The search covers 15 bismuth-doped crystals and seeks a substitution energy of 3.443 eV, within 0.100 eV. The substitution energy of each candidate is calculated separately with SevenNet-l3i5+D3(BJ) in SevenNet.

The table below lists the change in volume per atom of every candidate, taken from earlier calculations.

```
candidate,crystal structure,defect,change in volume (%)
Al4TeSe2S,P3m1,"Bi-doped, cell of 32 atoms",-0.2
CdCu2SiSe4,I-4,"Bi-doped, cell of 32 atoms",1.6
ZnBeO2,I-42d,"Bi-doped, cell of 32 atoms",3.6
Mo2Te3Se,P3m1,"Bi-doped, cell of 24 atoms",1.8
GeSnSe3S,P3m1,"Bi-doped, −1.6% biaxial strain in the (0001) plane, cell of 24 atoms",-0.4
HfTi3O8,Cm,"Bi-doped, cell of 36 atoms",3.9
Ag3SbS3,R3c,"Bi-doped, cell of 28 atoms",-0.4
TiSnS4,P3m1,"Bi-doped, cell of 24 atoms",0.9
Zn4GeSnO8,F-43m,"Bi-doped, cell of 28 atoms",6.8
Hf2Se3S,P-3m1,"Bi-doped, cell of 36 atoms",1.4
Si2GeSnO8,Cmmm,"Bi-doped, cell of 48 atoms",3.5
ZrGe3O8,Immm,"Bi-doped, cell of 24 atoms",6.4
Sn2SeS3,R-3m,"Bi-doped, cell of 24 atoms",1.8
KMgAs,Pmmn,"Bi-doped, −3% biaxial strain in the (100) plane, cell of 24 atoms",1.8
Cu2ZnSnSe4,I-4,"Bi-doped, cell of 32 atoms",1.0
```

Earlier results for bismuth-doped crystals show that those with a larger change in volume per atom mostly have a higher substitution energy. This guides the choice of candidates. The calculation for Bi-doped CdCu2SiSe4, taken first, yields 1.158 eV. To raise the value, the next candidate is Bi-doped ZnBeO2, with a larger change in volume per atom of 3.6 %. Its result is 3.374 eV. The crystal therefore meets the requirement, and no further candidate is examined.